I am searching for the biaxial strain in the (0001) plane that brings the volume per atom of SiGe2Pb (P3m1) to 26.3 Å³, within 0.1 Å³. Each run is a PBEsol calculation in VASP 6.6.1. My runs have to be done at one of 0, +1, +2 and +3 %.

I started at 0 % and got 25.9 Å³. So far the result is too low. I know that stretching a crystal usually gives it more volume, so the next setting to try was +2 %. It gave 26.7 Å³. A straight line through the last two runs reaches the target at about +1.0 %. The nearest setting available is +1 %, which gives 26.3 Å³. Good enough: the result is within tolerance, and I made three runs in total.